Goal: the thickness of a film with (100) faces at which SnO2 (P4_2/mnm) has a band gap of 1.47 eV, within 0.02 eV. Calculations with PBEsol in GPAW. Only 4.8, 7.2, 9.5 and 11.9 Å are available as settings.

At 7.2 Å the result is 1.63 eV.

Too high, and the direction is not yet known, so a second run at 9.5 Å: 1.59 eV.

Not yet there, so further on to 11.9 Å: 1.47 eV.

This is within tolerance, and the search ends after three runs.